Strain along [100] under uniaxial stress as a control on the basal-plane lattice thermal conductivity at 300 K of Al2GaN3 (I4/mmm)

We ask at which strain along [100] under uniaxial stress the basal-plane lattice thermal conductivity at 300 K of Al2GaN3 (I4/mmm) reaches 22.8 W/(m K), within 0.4 W/(m K), and answer this with PBEsol calculations in Quantum ESPRESSO 7.5. No settings other than 0, +1, +2 and +3 % were considered in the runs.

Starting at 0 %, the result is 31.4 W/(m K). A value that is too high at the very end of the range leaves only one direction open. The search accordingly moves to +2 %, where the result is 25.7 W/(m K). Fitting a straight line to the last two results gives an estimate of about +3.0 %. The nearest available choice is +3 %, where the calculation returns 22.8 W/(m K). The value falls within the tolerance, and the search stops here, having used three runs.